**Screening crystals of space group R-3 that contain oxygen by density of states near the Fermi level**

Search over 8 crystals of space group R-3 that contain oxygen for a density of states near the Fermi level of 0.38 states/eV per atom, within 0.01 states/eV per atom. One r2SCAN calculation per candidate, run in VASP 6.6.1.

From earlier calculations, the mean nearest-neighbour distance of each candidate is known:

| candidate | mean nearest-neighbour distance (Å) |
|---|---|
| AlRuBi2O6 | 2.02 |
| CuSnO3 | 2.04 |
| La2AlRuO6 | 2.02 |
| BaY2FeO6 | 2.09 |
| AgBiO3 | 2.17 |
| La2MgBiO6 | 2.15 |
| MnFeBi2O6 | 2.04 |
| CoNiO3 | 1.88 |

For crystals of space group R-3 that contain oxygen, earlier results link mean nearest-neighbour distance and density of states near the Fermi level: where the mean nearest-neighbour distance is larger, the density of states near the Fermi level is mostly higher as well. This sets the order of the search.

1. The search starts at La2AlRuO6, which gives a density of states near the Fermi level of 0.43 states/eV per atom.
2. Above target. Next is CoNiO3, with a smaller mean nearest-neighbour distance of 1.88 Å: 0.38 states/eV per atom.

That is within the tolerance around the target of 0.38 states/eV per atom, so this crystal is the answer. The search took two runs.